Which shear strain between [0001] and [1-100] puts the mean nearest-neighbour distance of ZrCo6Ge6 (P6/mmm) at 2.424 Å, allowing 0.002 Å either way? Runs with PBE in VASP provide the answer. The calculations could be run only at 0, +2.25, +4.5 and +6.75 %.

The first run, at 0 %, gives 2.456 Å. The first run sat at one end of the range of settings, and its result came out too high. That leaves settings on one side only. The next run, at +4.5 %, gives 2.423 Å. That counts as a match for 2.424 Å. The search stops after two runs.